For Zn4TeSe3 (Amm2), find the share of Se replaced by S that gives a longitudinal speed of sound of 4.8 km/s, to within 0.1 km/s. You compute each setting with PET-MAD-S 1.6 in UPET 0.3.1. You can run the calculation only at 0, 33.3, 66.7 and 100 %.

The search begins at 0 %, which gives 4.2 km/s.

Since the first run sits at an end of the available range and falls short of the target, the search continues on the one side that is left. The next run uses 33.3 % and gives 4.4 km/s.

From a linear estimate, the target lies at about 100 %. You run the nearest setting, 100 %, which gives 4.8 km/s.

With this result the search is complete.